Effect of biaxial strain in its plane on the minimum direct gap of GeSnSe2 (single layer)

The question is at which biaxial strain in its plane the minimum direct gap of GeSnSe2 (single layer) reaches 1.201 eV, within 0.007 eV. We answer it with LDA calculations in FLEUR MaX-R8.1. Before these calculations, all structures had been relaxed with rev-vdW-DF2. For this question, the choice is limited to 0, +1.5, +3 and +4.5 %, since those are the only settings at which runs are possible.

A first calculation at 0 % returns 1.129 eV.

We began at the edge of the range of settings, and the value fell short. The search can only continue on the remaining side, and the next candidate is +3 %, giving 1.219 eV.

The runs at 0 % and +3 % fall on either side of the target. The next run, at +1.5 % between them, yields 1.182 eV.

Neither +1.5 % nor +3 % gives a result within the tolerance, although the target of 1.201 eV falls between them and no setting lies in between. The nearer one is +3 %, with 1.219 eV. Linear interpolation suggests the target would be reached at about +2.3 %.